This section searches 9 crystals of space group R-3m for a product of resistivity and mean free path of 35.87 ×10⁻¹⁶ Ω m², within 0.80 ×10⁻¹⁶ Ω m². Each candidate is calculated in turn with PBEsol in Quantum ESPRESSO. The following table gives the volume per atom of each candidate. The values come from earlier calculations.

| candidate | volume per atom (Å³) |
|---|---|
| RhIr | 13.784 |
| GaInP2 | 18.301 |
| Li3Ga2 | 14.679 |
| Sr2N | 28.571 |
| BaSi2 | 26.533 |
| AlAg | 16.211 |
| Ti2CO | 9.776 |
| CoIr | 12.466 |
| Ti2AsC | 13.113 |

Within crystals of space group R-3m, the product of resistivity and mean free path is mostly larger where the volume per atom is larger. This rule from earlier results directs the search. The first run is for GaInP2. It gives 8.78 ×10⁻¹⁶ Ω m². The target is higher than this. A larger volume per atom is needed. Sr2N, with 28.571 Å³, yields 35.53 ×10⁻¹⁶ Ω m². This value is close enough to the target. No further crystal is checked.